### Adjustment of share of In replaced by Al to set the lattice parameter c of In3AsP2 (Cm)

Question: at which share of In replaced by Al does the lattice parameter c of In3AsP2 (Cm) reach 9.310 Å, within 0.030 Å? The answer is obtained from PBEsol calculations in VASP. Calculations are available only at 0, 33.3, 50, 83.3 and 100 %.

Run 1: 0 %, result 10.014 Å. The value from the first run, taken at the outermost setting, was too high. This left one side of the range open, and 50 % was tried next, with the result 9.653 Å. A straight line through the last two runs reaches the target at about 98 %. The nearest available setting is 100 %, which gives 9.329 Å. The deviation from the target 9.310 Å is within the tolerance, so the search stops here.

Runs are tabulated below in the sequence in which they were performed.

| share replaced (%) | c (Å) |
|---|---|
| 0 | 10.014 |
| 50 | 9.653 |
| 100 | 9.329 |